Calculations with PBEsol in VASP are used to determine the biaxial strain in the (0001) plane at which the density of states near the Fermi level of HfTa2NbN4 (P-6m2) equals 0.202 states/eV per atom, within a tolerance of 0.005 states/eV per atom. Only the settings 0, +1.2, +2.4 and +3.6 % can be used in the calculations.

We begin at 0 % and obtain 0.187 states/eV per atom. An extreme setting was tried first. Its result falls short of the target, which leaves settings on one side only. Next: +2.4 %, with 0.253 states/eV per atom.

As the target lies between the values found at 0 % and +2.4 %, the next calculation uses +1.2 %. It gives 0.210 states/eV per atom. Since 0 % and +1.2 % are neighbouring settings whose results bracket the target of 0.202 states/eV per atom, and neither result is within the tolerance, no available setting satisfies the condition. The nearest result is 0.210 states/eV per atom, obtained with +1.2 %. By linear interpolation the target corresponds to about +0.8 %.

The following table records each of the preceding runs, arranged in the order in which they were made.

| strain (%) | DOS within 0.2 eV of the Fermi level (states/eV per atom) |
|---|---|
| 0 | 0.187 |
| 2.4 | 0.253 |
| 1.2 | 0.210 |